Which of 10 crystals of three elements has a Debye temperature of 305.5 K, within 20.0 K? I calculate the Debye temperature candidate by candidate with PBEsol in VASP.

For every candidate I already have the mean atomic mass:

```json
[
  {"candidate": "MgCuSe2", "structure": "P-6m2", "mean atomic mass (u)": 61},
  {"candidate": "InAuSn", "structure": "half-Heusler", "mean atomic mass (u)": 144},
  {"candidate": "La2PSe", "structure": "P4/mmm", "mean atomic mass (u)": 97},
  {"candidate": "SrSn2As2", "structure": "R-3m", "mean atomic mass (u)": 95},
  {"candidate": "PdPtSe2", "structure": "P-3m1", "mean atomic mass (u)": 115},
  {"candidate": "SrSnO3", "structure": "cubic perovskite", "mean atomic mass (u)": 51},
  {"candidate": "TiAl2Cu", "structure": "P4/mmm", "mean atomic mass (u)": 41},
  {"candidate": "Si3Ge5Sn2", "structure": "I-4m2", "mean atomic mass (u)": 68},
  {"candidate": "KAsF6", "structure": "R-3m", "mean atomic mass (u)": 29},
  {"candidate": "CuPdSb2", "structure": "P-3m1", "mean atomic mass (u)": 103}
]
```

I guide the choice by a trend seen in earlier results for crystals of three elements: those with a higher mean atomic mass mostly have a lower Debye temperature.

The first candidate is Si3Ge5Sn2, which gives 345.3 K. Too high. The next candidate has a higher mean atomic mass: La2PSe (97 u). The result is 300.9 K. That matches the target of 305.5 K within the tolerance, and I stop after two runs.